Screening crystals of three elements for a target mean nearest-neighbour distance

This search looks for a mean nearest-neighbour distance of 2.13 Å, within 0.01 Å, among 8 crystals of three elements. Each candidate is calculated in turn, using LDA in ABINIT 10.8.3.

Each candidate's mean atomic mass is already known. It is listed below.

| candidate | structure | mean atomic mass (u) |
|---|---|---|
| MgSiAs2 | I-42d | 50.6 |
| GaIn3P4 | P-4m2 | 67.3 |
| GaAlN2 | P-4m2 | 31.2 |
| LiMgN | half-Heusler | 15.1 |
| GeSeS | P3m1 | 61.2 |
| LiBr2F | P4/mmm | 46.4 |
| MgCdSe2 | P3m1 | 73.7 |
| CaFe2As2 | I4/mmm | 60.3 |

Earlier results for crystals of three elements show that those with a higher mean atomic mass mostly have a larger mean nearest-neighbour distance. This guides the choice.

First candidate: MgCdSe2. Result: 2.56 Å.

Above the target, so we move to a lower mean atomic mass. LiBr2F has 46.4 u and gives 2.35 Å.

A straight line through the last two results points to a mean atomic mass of about 17.8 u. So LiMgN, with 15.1 u, is next. This gives 2.12 Å.

Done. LiMgN gives 2.12 Å, which meets the target. Total: three runs.